## Candidates among crystals of space group Pa-3 for a chosen maximum zone-centre phonon frequency without LO shift

The search covers 9 crystals of space group Pa-3, and ends when a candidate with a maximum zone-centre phonon frequency without LO shift of 199.9 cm⁻¹, within 30.0 cm⁻¹, is found. Each PBEsol calculation is done in the unnamed plane-wave code. The candidates and their mean nearest-neighbour distance, taken from earlier calculations, are shown below.

| candidate | mean nearest-neighbour distance (Å) |
|---|---|
| MgH2 | 1.956 |
| PdTe2 | 2.716 |
| PtP2 | 2.255 |
| MgO2 | 1.682 |
| InSb | 2.825 |
| SiO2 | 1.819 |
| PtBi2 | 2.777 |
| IrS2 | 2.340 |
| TiS2 | 2.434 |

For crystals of space group Pa-3, previous results suggest that the maximum zone-centre phonon frequency without LO shift is mostly lower when the mean nearest-neighbour distance is larger, and the candidates are chosen with this in mind. IrS2 is tried first and gives 414.2 cm⁻¹. This is too high, so a crystal with a larger mean nearest-neighbour distance is tried next: TiS2, whose mean nearest-neighbour distance is 2.434 Å. It gives 320.8 cm⁻¹. Too high, so PdTe2 is chosen next for its larger mean nearest-neighbour distance of 2.716 Å. Its result is 166.3 cm⁻¹. The search ended without a match. Going by the results so far and the rule that guided the search, the wanted crystal should have a mean nearest-neighbour distance between 2.434 Å and 2.716 Å, but none of the untried candidates falls within that range. The closest result was that of PdTe2, at 166.3 cm⁻¹.